Among 11 sheets that contain aluminium, a crystal with a minimum direct gap of 1.8 eV, within 0.1 eV, is sought. Candidates are calculated one after the other with PBE+D3(BJ) in VASP. Below, the candidates are listed together with their mean nearest-neighbour distance, known from earlier calculations.

| candidate | form | mean nearest-neighbour distance (Å) |
|---|---|---|
| ScAlO3 | single layer | 1.8494 |
| NbAlAs2Br2 | single layer | 2.5293 |
| AlInS3 | 2 layers | 2.3957 |
| Al2TeSe | parallel, Se over Al | 2.5494 |
| AlGaIn2Se6 | single layer | 2.4953 |
| AlGaO3 | single layer | 1.8323 |
| Al2SeS | parallel, Se over Al | 2.3830 |
| NbAlBr2N2 | single layer | 2.1904 |
| AlCl3 | 3 layers | 2.3299 |
| Al2SbAs | single layer | 2.6042 |
| MgAl2S4 | 2 layers | 2.2593 |

The selection is guided by a trend seen in earlier results for sheets that contain aluminium: where the mean nearest-neighbour distance is larger, the minimum direct gap is mostly smaller.

A first calculation was made for AlCl3, giving 5.3 eV. The last result lies above the target, which points to a crystal with a larger mean nearest-neighbour distance. Al2SbAs, at 2.6042 Å, produces 0.2 eV. A straight line through the last two results puts the target at a mean nearest-neighbour distance of about 2.5181 Å. Of the remaining candidates, NbAlAs2Br2 comes nearest (2.5293 Å), and it gave 0.8 eV. According to a straight line through the last two results, a mean nearest-neighbour distance of about 2.4045 Å is needed. The nearest remaining candidate, AlInS3 (2.3957 Å), gave 1.8 eV. This crystal is therefore taken to be the one sought, and the search is concluded after four runs.